## Screening crystals of space group R3m that contain arsenic by density

The question: which of 10 crystals of space group R3m that contain arsenic has a density of 4.55 g/cm³, within 0.03 g/cm³? The density is calculated with r2SCAN+D3(BJ) in VASP, one candidate at a time. We already know the mean atomic mass of every candidate. It is listed below:

| candidate | mean atomic mass (u) |
|---|---|
| Ga5Sb3As2 | 86 |
| GaIn3SbAs3 | 95 |
| Bi3As5 | 125 |
| SiPbAs2 | 96 |
| GePbAs2 | 107 |
| GaAlAs2 | 62 |
| Sc4Sb3AsTe4Se8 | 88 |
| In5As2P3 | 82 |
| SnPbAs2 | 119 |
| AlIn4Sb2As3 | 95 |

Among crystals of space group R3m that contain arsenic, a higher mean atomic mass mostly goes with a higher density. Earlier results show this. It guides which candidate to try next. Starting with GePbAs2, we obtain 5.90 g/cm³. We are above the target. We pick a crystal with a lower mean atomic mass. That is In5As2P3, with 82 u, and it gives 5.13 g/cm³. The linear estimate from the last two results is a mean atomic mass of about 63 u. Among the remaining candidates, GaAlAs2 is nearest, with 62 u. The result is 4.55 g/cm³. That crystal meets the target of 4.55 g/cm³. The search ends after three runs.